Which of 16 crystals of space group Pm has a Debye temperature of 323 K, within 10 K? Candidates were calculated one after another with MACE-MPA-0 in MACE 0.3.16. For each candidate, the table below lists the mean nearest-neighbour distance from earlier calculations.

```
candidate      mean nearest-neighbour distance (Å)
CoPt5Si2Ge                                  2.4000
Al3Ga2InP6                                  2.3944
ZrNi2PtSi4                                  2.3709
Al2In2SbAs2P                                2.4999
ZrPt7Si8                                    2.4502
ZrTiMoN3                                    2.1086
Al7BSb4As4                                  2.4667
Mg3ZnCd2O6                                  2.0276
ZnCd2CuGe2O8                                2.0038
Ni3PdSi4                                    2.3174
AlGaB4N6                                    1.5937
Co2Ni2SiGe3                                 2.3348
Mg4TeS3                                     2.5167
Mg6ScAl2GaO12                               1.9648
PdPt2IrSi4                                  2.4319
ZrPd3Si2Ge2                                 2.5469
```

For crystals of space group Pm, earlier results indicate that the Debye temperature is mostly lower where the mean nearest-neighbour distance is larger. This served as a guide in the search.

For Ni3PdSi4, the first candidate, the calculated Debye temperature is 469 K. Next, Al2In2SbAs2P was chosen for its larger mean nearest-neighbour distance of 2.4999 Å, since the previous value was too high. It yields 267 K. Assuming a linear relation between the last two points, the target corresponds to a mean nearest-neighbour distance of roughly 2.4493 Å. Among the candidates left, ZrPt7Si8 is closest at 2.4502 Å, and it yields 287 K. Being too low, the value calls for a smaller mean nearest-neighbour distance. For CoPt5Si2Ge, with 2.4000 Å, the result is 237 K. This step, to CoPt5Si2Ge, went against the rule of thumb, indicating that the mean nearest-neighbour distance alone does not decide. The search was continued. With the value below the target, we turned to Co2Ni2SiGe3, whose mean nearest-neighbour distance is smaller at 2.3348 Å, giving 419 K. Following the linear estimate of about 2.3692 Å for the mean nearest-neighbour distance, the next candidate was ZrNi2PtSi4 (2.3709 Å), which yields 324 K. With this result within the tolerance, the crystal meets the target of 323 K, and no further candidates were examined.